The question is at which strain along [001] under uniaxial stress the volume per atom of Si3GeO8 (C2/m) comes to 8.14 Å³, within 0.01 Å³. It is settled by LDA calculations run in VASP 6.6.1. Runs are possible only at -1, 0, +1 and +2 %.

First run at 0 % gives 8.07 Å³. Next run: +2 %, chosen because the value is too low and stretching a crystal usually gives it more volume. It gives 8.14 Å³. The search ends with this run, as the result lies within the tolerance.